This search runs through 10 films with (11-20) faces that contain oxygen, one HSE06 calculation in the unnamed plane-wave code at a time, until an electron affinity of 3.939 eV, within 0.100 eV, turns up. We take the structures as relaxed with PBE and do not relax them again. The following table collects the band gap of each candidate, as known from earlier calculations.

<table>
<tr><th>candidate</th><th>crystal structure</th><th>film</th><th>band gap (eV)</th></tr>
<tr><td>KBrO3(11-20)</td><td>R3m</td><td>12.1 Å</td><td>5.78</td></tr>
<tr><td>ScInO3(11-20)</td><td>R3c</td><td>8.2 Å</td><td>3.31</td></tr>
<tr><td>Zn3GeO4(11-20)</td><td>R3m</td><td>8.5 Å</td><td>2.00</td></tr>
<tr><td>InCuO2(11-20)</td><td>R-3m</td><td>10.1 Å</td><td>1.38</td></tr>
<tr><td>AlInO3(11-20)</td><td>R3c</td><td>7.8 Å</td><td>3.15</td></tr>
<tr><td>AlInCu2O4(11-20)</td><td>P-3m1</td><td>7.8 Å</td><td>1.48</td></tr>
<tr><td>CuScO2(11-20)</td><td>P6_3/mmc</td><td>8.1 Å</td><td>3.40</td></tr>
<tr><td>ScAlMgO4(11-20)</td><td>R3m</td><td>4.9 Å</td><td>4.70</td></tr>
<tr><td>KSbO3(11-20)</td><td>R-3</td><td>11.0 Å</td><td>3.90</td></tr>
<tr><td>ZnAlInO4(11-20)</td><td>R3m</td><td>6.6 Å</td><td>3.23</td></tr>
</table>

In earlier results for films with (11-20) faces that contain oxygen, candidates whose band gap is larger mostly have an electron affinity that is smaller. This guides which one the search tries. We begin with KSbO3(11-20), which gives 3.571 eV. Since the value lies below the target, we choose CuScO2(11-20) for its smaller band gap, 3.40 eV. Its result is 1.510 eV. The result for CuScO2(11-20) moves away from the target, against the rule of thumb, so the band gap is not all that counts. The search continues. Since the value lies below the target, we choose InCuO2(11-20) for its smaller band gap, 1.38 eV. Its result is 3.879 eV. That matches the target of 3.939 eV, and the search ends after three runs.